PET-OMat-S calculations in UPET are used to find, among 13 crystals that contain rubidium, one with a volume per atom of 34.87 Å³. A result within 0.80 Å³ counts as a match. Candidates are calculated one by one.

Known values of mean atomic mass for the candidates:

| candidate | mean atomic mass (u) |
|---|---|
| RbBC7 (Amm2) | 20.0 |
| RbLaSe2 (R-3m) | 95.6 |
| RbNaNbSe2 (P3m1) | 71.9 |
| RbYS2 (R-3m) | 59.6 |
| RbNaICl (P4mm) | 67.7 |
| Rb2LiSbI6 (Fm-3m) | 106.1 |
| RbLiSe (P4/nmm) | 57.1 |
| RbLuTeSe (Pmm2) | 116.8 |
| RbFeTe2 (C2/c) | 99.1 |
| Cs2Rb2PCl (R-3m) | 83.9 |
| Rb3KSe2Br12 (P-4m2) | 78.5 |
| RbK3Na4Se4 (P-43m) | 50.9 |
| Rb2Li2SeS (Pmm2) | 49.3 |

Earlier data on crystals that contain rubidium link the mean atomic mass to the volume per atom. A higher mean atomic mass there mostly means a larger volume per atom. This directs the search.

First candidate: RbFeTe2, with a volume per atom of 35.73 Å³. Too high. RbLaSe2 is chosen next for its lower mean atomic mass of 95.6 u. The result is 34.74 Å³. This crystal is the match. The search took two runs.